## Target electron affinity among films with (11-20) faces that contain selenium

The electron affinity was to come to 3.837 eV, within 0.040 eV, for one of 13 films with (11-20) faces that contain selenium. The candidates were calculated singly with HSE06 in VASP. The structures used here came from an earlier relaxation with PBE. For each candidate the band gap was known from earlier calculations, as listed in the following table.

| candidate | crystal structure | film | band gap (eV) |
|---|---|---|---|
| Li2Ga2TeSe3(11-20) | – | 8 Å, Te at the surface | 2.13 |
| Zn2SeS(11-20) | R3m | 7.9 Å | 3.19 |
| GeSn4Te4Se(11-20) | R3m | 8.8 Å | 1.02 |
| ZnHgTeSe(11-20) | R3m | 8.8 Å | 1.76 |
| Sn3Te2Se(11-20) | P-3m1 | 8.9 Å | 1.01 |
| Cd2TeSe(11-20) | P3m1 | 4.5 Å | 2.95 |
| MgPbSeS(11-20) | R3m | 6.1 Å | 1.40 |
| CdHgTeSe(11-20) | R3m | 4.6 Å | 2.31 |
| HgCdSe2(11-20) | P3m1 | 4.4 Å | 2.53 |
| Sn2SeS(11-20) | R-3m | 4.2 Å | 1.90 |
| GeSn2Te2Se(11-20) | P3m1 | 4.3 Å | 1.39 |
| ZnHgSeS(11-20) | R3m | 8.3 Å | 2.05 |
| Mg2Sn2TeSeC2(11-20) | – | 8 Å, Se at the surface | 0.29 |

Previous results for films with (11-20) faces that contain selenium indicated that the electron affinity mostly fell as the band gap rose, those with a larger band gap having a smaller electron affinity. The search followed this.

First, GeSn2Te2Se(11-20) was calculated: 3.729 eV. The value was below the target. A smaller band gap was needed, and GeSn4Te4Se(11-20), at 1.02 eV, gave 3.864 eV. This crystal met the target within the tolerance, so the search ended here.